## Mean nearest-neighbour distance of CsRb5Au2Ge8 (Pmm2) as a function of biaxial strain in the (001) plane

The aim is to find the biaxial strain in the (001) plane at which CsRb5Au2Ge8 (Pmm2) has a mean nearest-neighbour distance of 2.888 Å, within 0.001 Å. The mean nearest-neighbour distance is calculated with SevenNet-l3i5+D3(BJ) in SevenNet. Calculations are available only at -2.4, -1.6, -0.8 and 0 %.

At 0 %, the first run yields 2.901 Å. It is known that stretching a crystal usually moves its atoms apart. With the value so far too high, the search moves to -0.8 %, which yields 2.896 Å.

From a linear estimate through the last two points, the target lies at about -2.08 %. The run at the nearest available setting, -2.4 %, gives 2.883 Å. A straight line through the two latest runs meets the target at roughly -1.78 %. The next run is therefore at -1.6 %, the nearest available setting, giving 2.890 Å. The search ends without a match. Settings -2.4 % and -1.6 % are neighbours and bracket 2.888 Å, yet both results fall outside the tolerance. The nearest result is 2.890 Å, from -1.6 %, and a straight line between the two gives the target at roughly -1.83 %.

Each run described above appears in the table below, in the order in which it was made.

```json
[
  {"strain (%)": 0, "mean nearest-neighbour distance (Å)": 2.901},
  {"strain (%)": -0.8, "mean nearest-neighbour distance (Å)": 2.896},
  {"strain (%)": -2.4, "mean nearest-neighbour distance (Å)": 2.883},
  {"strain (%)": -1.6, "mean nearest-neighbour distance (Å)": 2.890}
]
```